Which of 9 crystals that contain gallium has a band gap of 2.293 eV, within 0.030 eV? We calculated the band gap one candidate at a time with r2SCANh in VASP. Before the calculations, the structures were relaxed with a different method, PBE+D3(BJ). We already had the mean atomic mass of each candidate, listed here.

```
candidate             mean atomic mass (u)
GaIn3Se2S2 (P3m1)                     79.5
GaS (R-3m)                            50.9
GaInTe2 (P-6m2)                      109.9
Ga2SeS (R3m)                          62.6
GaS (P6_3/mmc)                        50.9
AlGa9In2Se3S9 (P31m)                  58.7
Al2Ga9InSe3S9 (P31m)                  55.1
Ga3InSeS3 (P3m1)                      62.4
AlGa3SeS3 (P3m1)                      51.4
```

Among crystals that contain gallium, a higher mean atomic mass has mostly gone with a smaller band gap in earlier results, and this guides which candidate to try.

The search began with GaInTe2, with a result of 0.816 eV.

This is too low, so we turned to a crystal with a lower mean atomic mass: Al2Ga9InSe3S9, whose mean atomic mass is 55.1 u, gives 2.281 eV.

With this the target of 2.293 eV is met within the tolerance, and this crystal is the answer.